The aim here is to find at which biaxial strain in the (11-20) plane the volume per atom of Co2Ni2Pt (R3m) comes to 12.293 Å³, within 0.030 Å³. I answer this with SevenNet-l3i5 calculations in SevenNet. Calculations can be carried out only at the following settings: 0, +1.2, +2.4 and +3.6 %.

My first run used 0 % and gave a value of 12.070 Å³. The value obtained so far was too low. Since stretching a crystal usually gives it more volume, I chose +2.4 % as the next setting, which gave 12.493 Å³. A linear estimate from the last two runs places the target near +1.3 %. I therefore ran at +1.2 %, the closest setting available, and obtained 12.277 Å³. This is close enough to 12.293 Å³ to fall within the tolerance, so no further runs were needed.